Which of the crystals that contain nitrogen has the wanted shear modulus

The task was to find a crystal with a shear modulus of 59 GPa, within 3 GPa, among 12 crystals that contain nitrogen. Calculations used SevenNet-0+D3(BJ) in SevenNet, one crystal after another.

We started from earlier results. The table gives the volume per atom for each candidate.

```
candidate           volume per atom (Å³)
ZnGeN2 (R3m)                       11.67
YScInN3 (P3m1)                     12.68
Al4GaInN6 (Pm)                     11.43
Ca2HN (P-3m1)                      15.89
Mg4Zr2SiSnN8 (P1)                  13.18
Hf2Ti2BrN4Cl3 (Pm)                 18.36
Th2SeN2 (I4/mmm)                   20.30
Be2SiSnN4 (Ama2)                    9.58
SrZnNF (P4/nmm)                    14.02
Ti2Si2SN4O (Cm)                    12.94
Ti5SiN8 (F-43m)                    10.28
YScAlN3 (P3m1)                     11.34
```

The choice followed earlier results for crystals that contain nitrogen. In these, the shear modulus was mostly lower where the volume per atom was larger. The search began with YScInN3, which gave 79 GPa. Above the target. A crystal with a larger volume per atom was needed. We took SrZnNF (14.02 Å³), which gave 30 GPa. The linear estimate gave a volume per atom of about 13.23 Å³. Mg4Zr2SiSnN8, at 13.18 Å³, was the nearest candidate left. Its result was 52 GPa. We drew a straight line through the last two results. It reached the target at a volume per atom of about 12.91 Å³. The closest remaining candidate was Ti2Si2SN4O (12.94 Å³). It gave 57 GPa. This crystal met the target of 59 GPa. The search ended.